We look for a crystal with a maximum zone-centre phonon frequency without LO shift of 298.2 cm⁻¹, allowing 20.0 cm⁻¹, among 14 crystals that contain aluminium. One candidate at a time is calculated with vdW-DF-C09 in SIESTA 5.4.2.

Earlier calculations give the mean nearest-neighbour distance for every candidate, as listed below.

| candidate | structure | mean nearest-neighbour distance (Å) |
|---|---|---|
| Al2CuAg | P-6m2 | 2.63 |
| TaAl3 | I4/mmm | 2.72 |
| Al2PN | R3m | 2.04 |
| Ba3Al2Pb2 | Immm | 3.09 |
| TaAlRu2 | P4/mmm | 2.66 |
| ScAlIn2O6 | R3 | 2.00 |
| AlGaSe5 | I-4 | 2.49 |
| Ga3AlAs4 | P-43m | 2.47 |
| AlIn3As4 | P-43m | 2.55 |
| AlN | P-6m2 | 1.83 |
| AlAs | zinc blende | 2.47 |
| AlSb | zinc blende | 2.68 |
| AlGaIn2Sb4 | Amm2 | 2.73 |
| AlBSbN | P-6m2 | 2.02 |

Earlier data on crystals that contain aluminium show a tendency that helps here. Those with a larger mean nearest-neighbour distance mostly have a lower maximum zone-centre phonon frequency without LO shift, and the next candidate is chosen accordingly.

1. The search starts with TaAl3, which gives 365.8 cm⁻¹.
2. That is too high, so the next candidate has a larger mean nearest-neighbour distance: AlGaIn2Sb4, with 2.73 Å. It gives 299.9 cm⁻¹.

This is close enough to 298.2 cm⁻¹, so this crystal is the answer to the search.